### A search among crystals that contain scandium for a prescribed band gap

The target is a band gap of 4.156 eV ± 0.100 eV. Among 9 crystals that contain scandium, candidates are calculated one by one using WC (SIESTA 5.4.2). Input structures were relaxed with PBE in a separate step.

For guidance, the already known mean atomic mass of the candidates is tabulated below.

```
candidate,structure,mean atomic mass (u)
ScAgSe2,I4_1/amd,77.69
ScAuSe2,I4_1/amd,99.97
ScGaInN3,Imm2,45.25
LuScAl2O6,P-3m1,36.99
ScAlBi2O6,P4/mmm,58.59
Sc2InN3,Immm,41.13
ScVC2,R-3m,29.98
Sc2O3,R-3c,27.58
ScHf4N5,I4/m,82.90
```

The selection is guided by earlier results for crystals that contain scandium: in these, the band gap mostly falls as the mean atomic mass rises.

For Sc2InN3, the first candidate, the calculated band gap is 1.070 eV. The last value lies below the target. Moving to a lower mean atomic mass, Sc2O3 (27.58 u) is calculated, and 4.089 eV is obtained. This is the crystal that was sought, and the search ends.